The search covers 14 crystals that contain zinc and stops at one whose minimum direct gap is 2.772 eV, within 0.100 eV. Calculations use PBEsol in Quantum ESPRESSO 7.5, one candidate per run. Before these calculations, all structures had been relaxed with LDA.

The known mean atomic mass of the candidates is as follows.

```
candidate            mean atomic mass (u)
MgZnO2 (R-3m)                        30.4
ZnO (P4_2/mnm)                       40.7
ZnAl2Se2S2 (Cmm2)                    48.8
Sc2ZnSe2S2 (Cmm2)                    53.9
ZnS (zinc blende)                    48.7
MgZnO2 (Cmmm)                        30.4
ZnCd2Te2S (Imm2)                     96.2
ZnPb2SeS2 (Cm)                      103.8
ZnCd2SeS2 (Cm)                       72.2
Mg3ZnSe4 (P3m1)                      56.8
Cs2Zn3TeN2 (P6/mmm)                  77.2
Mg3ZnS4 (P3m1)                       33.3
Cs2Zn3SN2 (P6/mmm)                   65.3
MgZnO2 (P4/mmm)                      30.4
```

Earlier results for crystals that contain zinc show that those with a higher mean atomic mass mostly have a smaller minimum direct gap. The search uses this to choose the next candidate.

The first candidate is MgZnO2 (R-3m), with a minimum direct gap of 3.175 eV. Too high. The next candidate, ZnO, has a higher mean atomic mass of 40.7 u and gives 0.756 eV. The linear estimate from the last two results is a mean atomic mass of about 32.1 u. The closest remaining candidate is Mg3ZnS4, with 33.3 u. It gives 2.731 eV. The result is close enough to the target, and the search stops at this crystal.